**Tuning the density of TaCo6W (P-6m2) by strain along [11-20] under uniaxial stress**

The aim here is to find the strain along [11-20] under uniaxial stress at which TaCo6W (P-6m2) has a density of 13.118 g/cm³, to within 0.010 g/cm³. The runs were done with PBEsol in VASP 6.6.1. Bear in mind that we can only look at -1.2, 0, +1.2 and +2.4 %, since those are the settings for which runs can be done here.

Starting from 0 %, the first result is 13.186 g/cm³. The value so far is too high. Since stretching a crystal usually lowers its density, the next setting to try is +2.4 %, which gives 13.050 g/cm³. A straight line through the last two runs reaches the target at about +1.2 %. The nearest available setting is +1.2 %, which gives 13.116 g/cm³. That meets the target within the tolerance, which ends the search after three runs.

All runs mentioned so far are collected in the following table, in the order they were carried out.

\begin{tabular}{lr}
\hline
strain (\%) & density (g/cm³) \\
\hline
0 & 13.186 \\
2.4 & 13.050 \\
1.2 & 13.116 \\
\hline
\end{tabular}